### Screening of crystals that contain cadmium for a target density

This section searches 11 crystals that contain cadmium for one with a density of 5.697 g/cm³ to within 0.300 g/cm³, calculating the density of each candidate in turn with SCAN in GPAW. For all candidates the mean atomic mass is available in advance, as listed below.

```
candidate,structure,mean atomic mass (u)
HgCdTe2,P3m1,142.1
ScCd,CsCl type,78.7
Cd2AgRh,Heusler,108.9
SrCd,CsCl type,100.0
Cd2TeSe,P-4m2,107.8
Cd2Pt,antifluorite,140.0
CdS,rock salt,72.2
CaCdAsCl,P-6m2,65.7
CdO,zinc blende,64.2
CdZnS2,P-4m2,60.5
CaCdAsI,P-6m2,88.6
```

Earlier results for crystals that contain cadmium show that those with a higher mean atomic mass mostly have a higher density. This guides the choice of candidates. Run 1: Cd2Pt, density 11.010 g/cm³. The result is too high. ScCd, with a lower mean atomic mass of 78.7 u, follows and gives 6.085 g/cm³. From the last two results, a linear estimate places the target at a mean atomic mass of about 73.9 u. The candidate nearest to this is CdS, with a mean atomic mass of 72.2 u. It gives 5.957 g/cm³. This crystal satisfies the tolerance for the target value 5.697 g/cm³, which ends the search after three runs.